Which of these 17 crystals that contain selenium has a maximum zone-centre phonon frequency without LO shift of 43.6 cm⁻¹, within 9.0 cm⁻¹? The maximum zone-centre phonon frequency without LO shift is calculated with WC in SIESTA, one candidate at a time.

Earlier calculations give the mean nearest-neighbour distance of each candidate, listed below.

```
candidate,mean nearest-neighbour distance (Å)
Li2HgSiSe4 (I-42m),2.394
Zn4HgSe2S3 (Cm),2.385
BaCa2PbSe (P4/mmm),3.030
HgSe (wurtzite),2.670
Sn4TeSe2S (Pmm2),2.934
Zr2HfTiSe8 (P-42m),2.575
Sc2AgAsSe2 (I-4m2),2.581
ZnCdSe2 (P3m1),2.511
Ge4TeSe2S (Pmm2),2.687
Na6SeC (Pmmm),2.615
SnSe (rock salt),2.999
Al2AgAsSe2 (I-4m2),2.478
CsNaSe (P4/nmm),2.996
ZnSe (wurtzite),2.461
VCu3Se4 (P-43m),2.380
SrCuSeF (P4/nmm),2.500
Mg5Cd3Se8 (P222),2.589
```

For crystals that contain selenium, earlier results point to a rule: a larger mean nearest-neighbour distance usually means a lower maximum zone-centre phonon frequency without LO shift. That guides the choice of candidates.

First up is Na6SeC. Its maximum zone-centre phonon frequency without LO shift comes out at 314.6 cm⁻¹. The result is above the target, so the next candidate should have a larger mean nearest-neighbour distance. SnSe, with 2.999 Å, comes out at 44.6 cm⁻¹. This crystal is the one we were after, and the search ends.